Our target is a volume per atom of 22.533 Å³ for MgZnSeS (P3m1), within 0.010 Å³. We vary the strain along [0001] under uniaxial stress and calculate each setting with vdW-DF-C09 in SIESTA 5.4.2. Here the calculation accepts only a few settings, namely -0.8, 0, +0.8 and +1.6 %.

Our first setting is 0 %. It gives 22.590 Å³. So far the result is too high. We know that stretching a crystal usually gives it more volume. This points us to −0.8 %, and the run there gives 22.535 Å³. With this value inside the tolerance, the search is complete after two runs.